Here is the question. Which of these 13 crystals that contain indium has a maximum zone-centre phonon frequency without LO shift of 599 cm⁻¹, within 20 cm⁻¹? We calculate the maximum zone-centre phonon frequency without LO shift one candidate at a time, with PET-MAD-S 1.6 in UPET 0.3.1. First, the known values. Earlier calculations give each candidate's mean nearest-neighbour distance, as listed here.

<table>
<tr><th>candidate</th><th>mean nearest-neighbour distance (Å)</th></tr>
<tr><td>Ga3In3SbAs5 (Cm)</td><td>2.5354</td></tr>
<tr><td>InF3 (R-3c)</td><td>2.0791</td></tr>
<tr><td>GaInSb2 (R-3m)</td><td>2.9153</td></tr>
<tr><td>MgIn2As2 (R-3m)</td><td>2.7239</td></tr>
<tr><td>Ca4InBi (P4mm)</td><td>3.2444</td></tr>
<tr><td>YInPt2P (P4/nmm)</td><td>2.6480</td></tr>
<tr><td>InAgAuSn (P3m1)</td><td>2.8136</td></tr>
<tr><td>Li2In3Sn2Pb (Pmmm)</td><td>3.1726</td></tr>
<tr><td>InAs (rock salt)</td><td>2.8431</td></tr>
<tr><td>Al2GaIn3Sb3As3 (Cm)</td><td>2.6111</td></tr>
<tr><td>InRu2W (Heusler)</td><td>2.7230</td></tr>
<tr><td>Zn4GaInOs2 (R-3m)</td><td>2.6011</td></tr>
<tr><td>ScInN2 (Pmmn)</td><td>2.2521</td></tr>
</table>

Earlier results for crystals that contain indium show a trend. Those with a larger mean nearest-neighbour distance mostly have a lower maximum zone-centre phonon frequency without LO shift. We use this to guide the choice.

We calculate Li2In3Sn2Pb first and get 226 cm⁻¹. The value is below the target. Next comes a crystal with a smaller mean nearest-neighbour distance: Ga3In3SbAs5, at 2.5354 Å. Its result is 250 cm⁻¹. We fell short. So we pick InF3, which has a smaller mean nearest-neighbour distance of 2.0791 Å. The result is 589 cm⁻¹. This is close enough to 599 cm⁻¹. So this crystal is the one we wanted.